Setting the mean nearest-neighbour distance of HfS2 (CdI2 type) by share of S replaced by Se

At which share of S replaced by Se does the mean nearest-neighbour distance of HfS2 (CdI2 type) come to 2.545 Å, within 0.003 Å? Calculations with PBE+D3(BJ) in VASP answer this. The accessible settings are limited to 0, 12.5, 50, 75 and 100 %.

Run 1 at 0 %: 2.536 Å.

Result of the first run, made at an extreme setting: too low. This leaves settings on one side only. 12.5 % is run next and gives 2.543 Å. This is within tolerance of the target, and the search ends.